The question is at which biaxial strain in the (0001) plane the mean nearest-neighbour distance of La2Ni7 (R-3m) comes to 2.5420 Å, within 0.0005 Å. It is settled by PET-MAD-S 1.6 calculations run in UPET. Runs are possible only at -2, -1, 0, +1 and +2 %.

Run one is at +2 % and gives 2.5446 Å.

Current result too high, and stretching a crystal usually moves its atoms apart, so the search moves to +1 %. Result: 2.5418 Å. Close enough to 2.5420 Å, and the search stops here.